# Search among tantalum-doped crystals that contain oxygen for a target change in volume per atom

Sought: a crystal among 13 tantalum-doped crystals that contain oxygen whose change in volume per atom is 2.0 %, within 0.1 %. The change in volume per atom is obtained with PBEsol in VASP, for one candidate at a time.

For each candidate, the distance to the site's neighbours had already been calculated. These values are collected in the table below.

```
candidate,crystal structure,defect,mean distance to neighbours (Å)
HfTi3O8,P2/m,"Ta-doped, cell of 24 atoms",1.99
Sr2HfTiO6,I4/m,"Ta-doped, cell of 40 atoms",1.99
Zr2HfTiO8,I-4,"Ta-doped, cell of 48 atoms",1.90
MgZnMo2O8,P2,"Ta-doped, cell of 24 atoms",1.92
TiWO5,Pmc2_1,"Ta-doped, cell of 28 atoms",1.93
Zr3HfO8,I-42m,"Ta-doped, cell of 24 atoms",2.00
WO3,P4/nmm,"Ta-doped, −1% biaxial strain in the (001) plane, cell of 32 atoms",1.92
NbO2,I4_1/a,"Ta-doped, cell of 24 atoms",2.02
Ni3TeO6,R3,"Ta-doped, cell of 40 atoms",2.01
BaNaHfNbO6,F-43m,"Ta-doped, cell of 40 atoms",1.99
MgMoO4,P2/c,"Ta-doped, cell of 24 atoms",1.92
Si2GeSnO8,Immm,"Ta-doped, cell of 48 atoms",1.99
ReO3,P6_322,"Ta-doped, +1.5% biaxial strain in the (0001) plane, cell of 24 atoms",1.97
```

For tantalum-doped crystals that contain oxygen, earlier results indicate that the change in volume per atom mostly falls as the distance to the site's neighbours rises. Candidates were therefore chosen on this basis. The calculation for the first candidate, Ta-doped ReO3, yields 1.2 %. The last value lies below the target. Moving to a smaller distance to the site's neighbours, Ta-doped TiWO5 (1.93 Å) is calculated, and 2.0 % is obtained. The target 2.0 % is thereby met, so this crystal was taken as the one looked for.